# Matching of a target density within a set of crystals of space group F-43m

A density of 9.84 g/cm³, within 0.30 g/cm³, is sought among 13 crystals of space group F-43m. For this purpose, the candidates are calculated individually with MACE 0.3.16 at the MACE-MPA-0 level.

For all candidates, the mean atomic mass is available beforehand. The values are listed below.

\begin{tabular}{lr}
\hline
candidate & mean atomic mass (u) \\
\hline
AlNiCu2 & 53.19 \\
MgGaAgPt & 99.24 \\
Zn8SeS6O & 50.65 \\
KLaHfBiO6 & 66.15 \\
TiAlIr4 & 140.62 \\
BaSrFeBiSe6 & 96.36 \\
SrHfNbPbO6 & 66.22 \\
TiCrCo4 & 55.93 \\
TiGeO4 & 30.75 \\
K2MgSnO4 & 35.65 \\
LuNi4Sn & 88.08 \\
LiInIr4O8 & 72.76 \\
Cr4InAgSe8 & 75.89 \\
\hline
\end{tabular}

Earlier results for crystals of space group F-43m show that those with a higher mean atomic mass mostly have a higher density. This was used to guide the choice of candidates.

Starting with Cr4InAgSe8, a value of 5.54 g/cm³ is obtained. Since the value is too low, the search moves to a higher mean atomic mass. For MgGaAgPt, with 99.24 u, 9.98 g/cm³ is obtained. As this value lies within the tolerance of the target, the search among the crystals was concluded with this candidate.